The question is at which strain along [001] under uniaxial stress the band gap of CuPN2 (I-42d) reaches 1.663 eV, within 0.007 eV. Calculations with PBEsol in the unnamed code answer it. Values can be obtained at -3.6, -2.4, -1.2 and 0 %, but not in between.

The first run, at 0 %, gives 1.765 eV. Too high a result at the end of the range leaves only one direction open. The first run gave such a result. The next run therefore uses −1.2 %. It yields 1.713 eV.

A straight line through the last two points crosses the target at about −2.4 %. The run at −2.4 %, the nearest setting, gives 1.667 eV. This lies close enough to the target of 1.663 eV. The search stops after three runs.